Among 10 crystals of space group I-42m, I looked for one with a formation energy of -1.561 eV/atom, give or take 0.060 eV/atom. Each candidate was calculated separately with vdW-DF-C09 in SIESTA 5.4.2. Known mean atomic mass for all candidates:

```
candidate   mean atomic mass (u)
Ag3AsSe4                   89.30
Cu2HgSnSe4                 95.28
AgIO4                      49.79
BaNa2SiTe4                 90.22
BaNa2SiS4                  42.45
ZnAg2SnS4                  66.01
Au3AsSe4                  122.71
BaNa2SiSe4                 65.91
KYNb2O6                    40.98
Ag2HgSnSe4                106.37
```

Earlier results for crystals of space group I-42m show that a higher mean atomic mass mostly goes with a higher formation energy, so that's a useful guide for picking the next candidate. The first candidate is Au3AsSe4, and its formation energy comes out at 0.254 eV/atom. That's above the target. Next is ZnAg2SnS4, whose mean atomic mass is lower at 66.01 u, and it gives -0.457 eV/atom. That's too high, so next is a crystal with a lower mean atomic mass: KYNb2O6, at 40.98 u. It gives -2.965 eV/atom. A straight-line fit to the last two points suggests a mean atomic mass of about 54.99 u. That makes AgIO4 (49.79 u) the best remaining pick, and it comes out at 0.026 eV/atom. From the last two results, a linear estimate gives a mean atomic mass of about 45.12 u. Of the remaining crystals, BaNa2SiS4 is nearest with 42.45 u. Its result is -1.545 eV/atom. It's within the tolerance, so this is the one. Total: five runs.